The biaxial strain in the (0001) plane at which the minimum direct gap of BN (P6_3/mmc) equals 3.494 eV within 0.006 eV is sought. Calculations are carried out with rev-vdW-DF2 in Quantum ESPRESSO 7.5. Runs are restricted to the settings -0.5, 0, +0.5 and +1 %.

The initial setting is 0 %, for which the calculation gives 3.532 eV. This value is above the target. Since the direction of the required change cannot be inferred from a single run, a second run is made at -0.5 %, which gives 3.571 eV. A straight line through the last two runs reaches the target at about +0.49 %. The nearest available setting, +0.5 %, is used next and gives 3.493 eV. The search therefore ends, the target of 3.494 eV having been reached within the tolerance after three runs.